Searching crystals that contain sulfur for a chosen minimum direct gap

Which of 13 crystals that contain sulfur has a minimum direct gap of 1.9 eV, within 0.1 eV? We answer this by calculating the minimum direct gap with HSEsol in VASP 6.6.1, one candidate after the other. The relaxation of the structures was carried out with PBEsol, before the calculations reported here. We already have the mean atomic mass for all candidates, as listed here.

| candidate | structure | mean atomic mass (u) |
|---|---|---|
| ScInSeS | R3m | 67.7 |
| Cd5TeSe2S2 | I-4m2 | 91.2 |
| HgPb3S4 | R-3m | 118.8 |
| Zn4SeS3 | P-43m | 54.6 |
| Mg3SeS2 | I-4m2 | 36.0 |
| ZnS | zinc blende | 48.7 |
| InCuSeS | Pmm2 | 72.3 |
| Mg2SiS4 | spinel | 29.3 |
| CuAsS2 | P3m1 | 50.6 |
| NaFeS2 | P4_12_12 | 35.7 |
| Mg6TeSeS4 | P3m1 | 40.1 |
| Cu2ZnSnS4 | I-4 | 54.9 |
| BaZnSO | Cmcm | 62.7 |

To choose the next candidate, the workflow relies on earlier results for crystals that contain sulfur: in these, a higher mean atomic mass mostly comes with a smaller minimum direct gap.

1. Our first calculation, for Mg3SeS2, gives a minimum direct gap of 3.9 eV.
2. The target lies below this result, so the search continues with InCuSeS, which has a higher mean atomic mass of 72.3 u. It yields 0.9 eV.
3. The linear estimate from the last two results is a mean atomic mass of about 60.2 u. We take BaZnSO, the nearest candidate left with 62.7 u, and obtain 3.7 eV.
4. From a straight line through the last two points, the target should lie near a mean atomic mass of 68.9 u. Among the remaining candidates, ScInSeS (67.7 u) is closest, and it yields 1.9 eV.

That settles it after four runs: this crystal is the one we were looking for.